### Finding the biaxial strain in the (001) plane that gives ZrHfTi2O8 (C222) the mean nearest-neighbour distance we want

Our goal here is a mean nearest-neighbour distance of 1.9857 Å for ZrHfTi2O8 (C222), within 0.0020 Å. We vary the biaxial strain in the (001) plane and calculate each setting with PET-MAD-S 1.6 in UPET. Here the calculations cover 0, +1.5, +3 and +4.5 % and no other settings.

We begin with 0 %, which gives 1.9821 Å. Right now we are too low. Here the physics helps: stretching a crystal usually moves its atoms apart. That points us to +3 %, which gives 1.9989 Å. We now have the target between 0 % and +3 %, so the next run is at +1.5 %. It gives 1.9905 Å. Here the search runs out of settings. 1.9857 Å sits between what 0 % and +1.5 % give, and those two are neighbours, but each falls outside the tolerance. The best we have is 0 % at 1.9821 Å. A straight line between their results crosses 1.9857 Å near +0.6 %.

The table below lists every run from above, in the order we ran them.

| strain (%) | mean nearest-neighbour distance (Å) |
|---|---|
| 0 | 1.9821 |
| 3 | 1.9989 |
| 1.5 | 1.9905 |